Among 9 crystals that contain tin, a crystal with a volume per atom of 14.65 Å³, to within 0.40 Å³, was sought. Candidates were calculated one after another with PBE+rVV10L, using VASP. Values of the mean atomic mass, already known for every candidate, are given in the table below.

| candidate | structure | mean atomic mass (u) |
|---|---|---|
| BaSnO3 | Imma | 60.81 |
| Cu3Sn | Pmmn | 77.34 |
| Ge4SnSeS4 | R3m | 61.64 |
| PtSnS4 | P3m1 | 73.67 |
| SnS2 | CdI2 type | 60.94 |
| SnC | rock salt | 65.36 |
| AuSn | NiAs type | 157.84 |
| SnO2 | fluorite | 50.24 |
| TiSnSe4 | Imma | 80.41 |

Earlier results for crystals that contain tin showed that those with a higher mean atomic mass mostly had a larger volume per atom, and this guided the choice of candidates.

The first candidate was AuSn, whose volume per atom came out as 23.31 Å³. To lower the result, a candidate with a lower mean atomic mass was selected, namely Cu3Sn (77.34 u). It gave 14.40 Å³. This crystal satisfied the requirement of 14.65 Å³, and the search closed after two runs.